**The band gap of Ba2ZrTiO6 (Pmm2) as a function of biaxial strain in the (001) plane: locating the target**

For Ba2ZrTiO6 (Pmm2), we are looking for the biaxial strain in the (001) plane that gives a band gap of 2.27 eV within 0.01 eV. Each run is an LDA calculation in VASP 6.6.1. The available settings are 0, +1, +2 and +3 %, and nothing in between can be run.

The first run, at 0 %, gives 2.32 eV. A value that is too high from the very end of the range narrows things down to one side. Our next run therefore used +2 %, and it returned 2.21 eV.

Drawing a straight line through the last two results puts the target near +0.9 %. We ran the closest available setting, +1 %, and got 2.27 eV. We are now within the tolerance of the target, so no further runs are needed. In total the search took three runs.

The runs above are summed up in the table that follows, in the order we ran them.

```
strain (%)  band gap (eV)
0                    2.32
2                    2.21
1                    2.27
```